Screening crystals that contain germanium by effective electron mass

Question: which of these 10 crystals that contain germanium reaches an effective electron mass of 0.435 mₑ, within 0.009 mₑ? We answer it with PBE+D3(BJ) in VASP 6.6.1, one candidate per run. Before these calculations, the structures were relaxed with a different method, PBEsol.

Here is the minimum direct gap for each candidate, taken from earlier calculations.

```
candidate  structure  minimum direct gap (eV)
RbGeI2Br          Cm                      0.8
Si3GeO8           C2                      4.6
SiGe3O8         P2/m                      2.2
Ge3N4           P31c                      2.3
Si3Ge3N8          C2                      3.0
SiGe3O8          R-3                      1.7
ZnCdGeO4        Imma                      0.7
SiGe2SnO8       Imm2                      1.8
SiGe5N8          I-4                      2.2
Si3GeO8         C2/m                      3.9
```

This rule holds for crystals that contain germanium in earlier results: if the minimum direct gap is larger, the effective electron mass is mostly larger too. It guides the search.

The search begins with ZnCdGeO4, which gives 0.198 mₑ.

This falls short. We try Si3Ge3N8, with a larger minimum direct gap of 3.0 eV. It gives 0.355 mₑ.

The linear estimate for the minimum direct gap is about 4.2 eV. No crystal left matches it exactly. Si3GeO8 (C2/m) comes closest with 3.9 eV and gives 0.438 mₑ.

The search ends here, after three runs. This is the crystal we looked for.